### On the strain along [001] under uniaxial stress required for a given volume per atom of TaNi3 (Pmmn)

At what strain along [001] under uniaxial stress does the volume per atom of TaNi3 (Pmmn) reach 11.896 Å³, to within 0.010 Å³? This question is addressed here by calculations with EAM in LAMMPS. The set of settings at which calculations were possible is limited to -3.6, -2.4, -1.2 and 0 %.

The first calculation, at 0 %, gives 11.931 Å³.

The search has so far produced a value that is too high. As stretching a crystal usually gives it more volume, the next run is made at -1.2 %, which returns 11.876 Å³.

No available setting meets the target. The target of 11.896 Å³ lies between the results for the neighbouring settings -1.2 % and 0 %, yet neither result falls within the tolerance. The closer of the two is -1.2 %, with 11.876 Å³. Linear interpolation between them reaches the target at approximately -0.8 %.